This work finds, by SevenNet-l3i5 calculations with SevenNet 0.13.0, the biaxial strain in the (001) plane for which the in-plane stress of Hf2TiMoSi4 (Pm) equals -2.294 GPa to within 0.400 GPa. We considered exclusively the values -2, -1, +1 and +2 %.

At -2 %, the initial calculation yields -4.371 GPa. At this stage the result is too low. It is known that more stretching needs more tensile stress. The search therefore moves to +1 %, which yields 2.006 GPa. Next comes -1 %, the setting closest to the linear estimate of about -1.0 %. It gives -2.114 GPa. Agreement with the target of -2.294 GPa is within the tolerance, which concludes the search after three runs.